Here there are 8 crystals that contain aluminium, and the goal is the one whose shear modulus comes to 39 GPa, within 2 GPa. Each candidate is calculated separately with PBEsol, using the unnamed plane-wave code. To start with, this is the formation energy of each candidate from earlier calculations:

```json
[
  {"candidate": "ZrAl2O5", "structure": "Cmcm", "formation energy (eV/atom)": -3.16},
  {"candidate": "Al5Cu", "structure": "C2/m", "formation energy (eV/atom)": -0.03},
  {"candidate": "Al3PtRhRu", "structure": "P4mm", "formation energy (eV/atom)": -0.95},
  {"candidate": "TiAl5Co", "structure": "P4/mmm", "formation energy (eV/atom)": -0.44},
  {"candidate": "Al5SbAs3P", "structure": "R3m", "formation energy (eV/atom)": -0.37},
  {"candidate": "NbAlO4", "structure": "Pnc2", "formation energy (eV/atom)": -2.86},
  {"candidate": "TiAlCuIr", "structure": "F-43m", "formation energy (eV/atom)": -0.65},
  {"candidate": "BaAlSi", "structure": "P-6m2", "formation energy (eV/atom)": -0.42}
]
```

Among earlier results for crystals that contain aluminium, those with a higher formation energy mostly have a lower shear modulus, so that is what guides the choice here.

1. We start with ZrAl2O5, and its shear modulus comes out as 78 GPa.
2. We're above the target, so we pick Al3PtRhRu, whose formation energy of -0.95 eV/atom is higher. That gives 100 GPa.
3. The result for Al3PtRhRu moved away from the target, against the rule of thumb, so the formation energy isn't the whole story. Still, the search goes on. We're above the target, so we pick Al5Cu, whose formation energy of -0.03 eV/atom is higher. That gives 35 GPa.
4. A straight line through the last two results puts the target at a formation energy of about -0.09 eV/atom. Among the candidates left, Al5SbAs3P comes nearest with -0.37 eV/atom, and it gives 38 GPa.

That settles it: this crystal is the one we were looking for.